The strain along [010] under uniaxial stress that gives B4PN3 (Pmm2) a chosen mean nearest-neighbour distance

For B4PN3 (Pmm2), the aim is to locate the strain along [010] under uniaxial stress at which the mean nearest-neighbour distance equals 1.6516 Å within 0.0006 Å. The runs below were done with PET-MAD-S 1.6 in UPET 0.3.1. For this question the available runs cover 0, +1.2, +2.4 and +3.6 % only.

The first run, at 0 %, gives 1.6390 Å.

So far the result is too low. It is known that stretching a crystal usually moves its atoms apart, so +2.4 % is the natural next step, and it gives 1.6477 Å.

Taking a straight line through the previous two runs, the target falls at about +3.5 %, and the closest setting that can be used, +3.6 %, produces 1.6516 Å.

With this the result falls inside the tolerance, so no further runs are needed.

Below, the same runs are set out one per row, following the order in which they were made.

```
strain (%),mean nearest-neighbour distance (Å)
0,1.6390
2.4,1.6477
3.6,1.6516
```